The search concerned Zn2As2O7 (C2/m): at which biaxial strain in the (010) plane would its effective hole mass be 1.611 mₑ, within 0.009 mₑ? It was carried out with PBE in VASP. No settings other than -2.4, -1.2, 0, +1.2 and +2.4 % could be used for the runs.

The search began at 0 %, where the value came out at 1.681 mₑ. As the result lay above the target and the direction was not yet known, a second run was made at +2.4 %. This gave 1.587 mₑ. The target lay between the results at 0 % and +2.4 %, so the next run was made at +1.2 %, between the two. It gave 1.633 mₑ. No setting met the tolerance. The target of 1.611 mₑ fell between the results for the adjacent settings +1.2 % and +2.4 %, of which +1.2 % came closer with 1.633 mₑ. Linear interpolation placed the target at about +1.8 %.